Calculations with vdW-DF-cx in SIESTA are carried out at several settings of biaxial strain in the (010) plane in order to determine where the mean nearest-neighbour distance of K2HBrO (P2_1/m) reaches 2.0458 Å, within 0.0009 Å. The set of admissible settings is restricted to -1.6, -0.8, 0, +0.8 and +1.6 %.

At 0 %, the starting point, the calculation returns 2.0534 Å.

The present value is too high. As stretching a crystal usually moves its atoms apart, the appropriate next setting is −1.6 %. The calculation at this setting gives 2.0453 Å. The result matches the target within the tolerance, and the workflow stops after two runs.